The aim here is to find the strain along [010] under uniaxial stress at which the transverse strain of FeOsSb3As (Pm) reaches -0.8 % within 0.1 %, using SevenNet-l3i5 calculations in SevenNet 0.13.0. Runs are available at -3, -1.5, +1.5 and +3 % and at no other settings, which means the setting in question can only be one of these.

A first calculation at +1.5 % yields -0.4 %.
It is known that a crystal that is stretched in one direction usually shrinks across it. With the current value too high, this pointed the search toward +3 %, and the run there gave -0.8 %.
That is close enough to -0.8 % to fall within the tolerance, and no further runs were needed.